Which of 9 crystals of space group P3m1 has a maximum zone-centre phonon frequency without LO shift of 604 cm⁻¹, within 20 cm⁻¹? We calculate the maximum zone-centre phonon frequency without LO shift with PET-OMAD-S in UPET, one candidate at a time.

Before we start, it helps to look at the mean nearest-neighbour distance of each candidate, which is known from earlier calculations.

\begin{tabular}{lr}
\hline
candidate & mean nearest-neighbour distance (Å) \\
\hline
Sc2AlGaN4 & 1.96 \\
Ta2NbSi3C6 & 1.96 \\
AlWCO & 1.91 \\
Ga2CS & 2.07 \\
GaBSbP & 2.14 \\
InAgS2 & 2.45 \\
Ti2NbW3N6 & 2.15 \\
ZnCd2TeS2 & 2.51 \\
Mg3Pb3SeS5 & 2.74 \\
\hline
\end{tabular}

For crystals of space group P3m1, earlier results suggest that a larger mean nearest-neighbour distance usually goes with a lower maximum zone-centre phonon frequency without LO shift. This helps us decide which candidate to try. The first candidate is AlWCO, and its maximum zone-centre phonon frequency without LO shift comes out as 821 cm⁻¹. We are above the target, so we go to Ti2NbW3N6, whose mean nearest-neighbour distance of 2.15 Å is larger. This gives 595 cm⁻¹. This is within the tolerance of the target, so this crystal is the one we were looking for.